This problem asks for the strain along [001] under uniaxial stress that brings the volume per atom of ThTi2O6 (C2/m) to 12.866 Å³, within 0.010 Å³. Each run is a PBEsol calculation in the unnamed code. Only the settings 0, +1, +2 and +3 % are available for the runs.

The search begins at 0 %, where the result is 12.696 Å³. The result so far is too low, and since stretching a crystal usually gives it more volume, the setting +1 % is the appropriate next step. It gives 12.763 Å³. The straight line through the two most recent results meets the target at roughly +2.5 %. At +3 %, the nearest setting available, the result is 12.902 Å³. Since the results at +1 % and +3 % enclose the target, +2 % is chosen next, between the two. The result is 12.832 Å³. Neither +2 % nor +3 % gives a result within the tolerance, although the target of 12.866 Å³ lies between them and they are neighbours among the available settings. The nearer one is +2 %, with 12.832 Å³. By linear interpolation, the target would be reached at about +2.5 %.

The runs described above are listed in the table below, in the order in which they were carried out.

| strain (%) | volume per atom (Å³) |
|---|---|
| 0 | 12.696 |
| 1 | 12.763 |
| 3 | 12.902 |
| 2 | 12.832 |